**Search for the biaxial strain in its plane at which WMoS4 (single layer) reaches a target maximum zone-centre phonon frequency without LO shift**

Which biaxial strain in its plane gives WMoS4 (single layer) a maximum zone-centre phonon frequency without LO shift of 450.8 cm⁻¹, within 0.8 cm⁻¹? This is determined with PBE in VASP 6.6.1. The settings open to calculation are -1, 0, +1 and +2 %, and no others.

The first run, at 0 %, gives 446.7 cm⁻¹. The result lies below the target, and a single run gives no direction. The run at −1 % gives 451.3 cm⁻¹. This is within the tolerance. The search is complete after two runs. By interpolation, exactly 450.8 cm⁻¹ corresponds to about −0.89 %.